Which of 10 crystals that contain carbon has a mean nearest-neighbour distance of 2.2794 Å, within 0.0100 Å? We calculate the mean nearest-neighbour distance with LDA in SIESTA 5.4.2, one candidate at a time. The following table gives the known mean atomic mass for each candidate.

```
candidate,mean atomic mass (u)
GeC (zinc blende),42
SrFeCO2 (P4/mmm),37
HfSnPbC (P3m1),129
GeSn2C2 (Imm2),67
Si4GeSnC4 (Imm2),35
NbAlWC (P-3m1),79
GeSn2C (P3m1),81
Hf2Si3GeC4 (R3m),56
CuTeCN (P6_3mc),54
Ti3CN2 (P-3m1),31
```

For crystals that contain carbon, a higher mean atomic mass mostly goes with a larger mean nearest-neighbour distance, according to earlier results. This helps us decide which candidate to try.

1. For Hf2Si3GeC4, our first candidate, the calculation gives 1.9897 Å.
2. Since we are below the target, we move to a higher mean atomic mass and try GeSn2C, with a mean atomic mass of 81 u. This gives 2.3186 Å.
3. A linear estimate gives a mean atomic mass of about 78 u for the target. The nearest remaining candidate is NbAlWC (79 u), which gives 2.2848 Å.

The result is within the tolerance, and this crystal is the one the search was after.